My question here is simple: what share of Se replaced by Te brings the lattice parameter b of In6Se5S (Cm) to 4.294 Å, give or take 0.008 Å? To find out, I ran SevenNet-l3i5+D3(BJ) calculations in SevenNet. The settings available to me were limited to 0, 40, 60, 80 and 100 %.

The first calculation, at 0 %, comes out at 4.104 Å. Because I had started at an extreme setting and fallen short, there was only one direction left to go. I moved to 40 % and obtained 4.214 Å. Drawing a straight line through the last two results, I expect the target near 69 %. I ran the closest available setting, 60 %, and got 4.228 Å. Right direction, not far enough. The next run, at 100 %, gives 4.320 Å. By a straight line through the last two points, the target should lie around 89 %. At 80 %, the nearest setting, the result is 4.299 Å. This falls within the tolerance, and I stopped there.